# A screen of crystals that contain chlorine for a chosen band gap

Among 10 crystals that contain chlorine, we look for one whose band gap comes to 0.87 eV, with a tolerance of 0.10 eV. We compute the band gap candidate by candidate, using PBE in FLEUR MaX-R8.1. We first relax all structures with r2SCAN and then carry out the calculations on them.

The following table gives the mean atomic mass for each candidate, which is known before the search.

| candidate | structure | mean atomic mass (u) |
|---|---|---|
| LiAgCl2 | R-3m | 46 |
| LiCuCl2 | R-3m | 35 |
| ScCdS2Cl | P2/m | 51 |
| LiAuCl2 | R-3m | 69 |
| Ag2PtCl6 | Fm-3m | 69 |
| KHgCl3 | cubic perovskite | 69 |
| SrClF | P4/nmm | 47 |
| Cs2TiCl6 | Fm-3m | 58 |
| Sr2Cl2O | Cmmm | 52 |
| Rb2SnCl6 | Fm-3m | 56 |

For crystals that contain chlorine, earlier results link a higher mean atomic mass to a smaller band gap in most cases, and this guides the choice.

We start with Rb2SnCl6, whose band gap comes out at 2.56 eV.

With the result above the target, we turn to a higher mean atomic mass. The candidate LiAuCl2 has a mean atomic mass of 69 u and gives 0.84 eV.

This matches 0.87 eV within the tolerance, so the search ends here after two runs.